Goal: find, among 9 crystals of space group C2/m, a crystal whose longitudinal speed of sound is 6.0 km/s give or take 0.2 km/s. Method: PET-OMAD-S, code: UPET, one crystal per run. Each candidate's mean atomic mass is known in advance and given below.

<table>
<tr><th>candidate</th><th>mean atomic mass (u)</th></tr>
<tr><td>WSiGe</td><td>94.85</td></tr>
<tr><td>ZrNbN2</td><td>53.04</td></tr>
<tr><td>Hf4InAg</td><td>156.11</td></tr>
<tr><td>Zr6CN5</td><td>52.45</td></tr>
<tr><td>Ge3SnTe4</td><td>105.88</td></tr>
<tr><td>Ti6CN5</td><td>30.77</td></tr>
<tr><td>AlCo2CuO4</td><td>34.05</td></tr>
<tr><td>TiNbAl6</td><td>37.83</td></tr>
<tr><td>Hf6CN5</td><td>96.08</td></tr>
</table>

Earlier results for crystals of space group C2/m show that those with a higher mean atomic mass mostly have a lower longitudinal speed of sound. We use this to guide the choice among the candidates. We begin with Hf4InAg and obtain 3.4 km/s. The result is below the target. We move to a lower mean atomic mass and pick Ge3SnTe4 (105.88 u), which gives 3.6 km/s. That is too low, so next we take a crystal with a lower mean atomic mass: ZrNbN2, whose mean atomic mass is 53.04 u. It gives 7.5 km/s. To bring the value down we choose a higher mean atomic mass: WSiGe has 94.85 u and gives 6.0 km/s. That meets the target of 6.0 km/s within the tolerance, and the search stops here.